The task: among 8 crystals that contain antimony, find a crystal with a bulk modulus of 56 GPa, within 4 GPa. SIESTA 5.4.2 with vdW-DF-C09 calculates one candidate after another.

The table below lists the formation energy of every candidate, taken from earlier calculations.

```
candidate            formation energy (eV/atom)
InSb (wurtzite)                          −0.030
Ga2InSbAs2 (P3m1)                        −0.141
InBSbP (R3m)                              0.128
CdSb2 (Pna2_1)                            0.161
Li2SbPO6 (R-3)                           −1.866
SnSb (rock salt)                         −0.051
In3AgSb2Te2 (P-4m2)                      −0.086
Li2VSbO6 (R-3)                           −2.089
```

The choice follows a trend from earlier results for crystals that contain antimony: those with a higher formation energy mostly have a lower bulk modulus.

For InSb, the first candidate, the calculated bulk modulus is 42 GPa. This is too low, so the next candidate has a lower formation energy: Ga2InSbAs2, with −0.141 eV/atom. It gives 53 GPa. That matches the target of 56 GPa, and the search stops after two runs.